**Choosing the strain along [001] under uniaxial stress for a wanted transverse strain of Fe3Pt (Cu3Au type)**

Target: a transverse strain of 1.0 % for Fe3Pt (Cu3Au type), within 0.1 %. The strain along [001] under uniaxial stress is varied in MEAM runs with LAMMPS. We can run at -2, -1, +1 and +2 % only.

A first run at +1 % yields −0.4 %. The current result is too low. This points to −2 %, because a crystal that is stretched in one direction usually shrinks across it, and the run at −2 % gives 0.9 %. The target, 1.0 %, is reached within tolerance, so the search ends here after two runs.